I want to find the share of Nb replaced by Zr at which the distance to the site's neighbours of NbAs (I4_1md) reaches 2.6106 Å, within 0.0030 Å, using PET-OMAD-S calculations in UPET. My runs have to be done at one of 0, 5.56, 10 and 25 %.

Starting at 10 %, I get 2.6616 Å.

Too high. With a single point I cannot tell the direction, so I tried 5.56 % as well and got 2.6572 Å.

Closer, but not there yet. Going further in the same direction, 0 % gives 2.6102 Å.

Good enough: the result is within tolerance, and I made three runs in total.

Between the runs, an interpolation puts exactly 2.6106 Å at about 0.05 %.

I list every run so far below, in the order in which it was made.

| share replaced (%) | mean distance to neighbours (Å) |
|---|---|
| 10 | 2.6616 |
| 5.56 | 2.6572 |
| 0 | 2.6102 |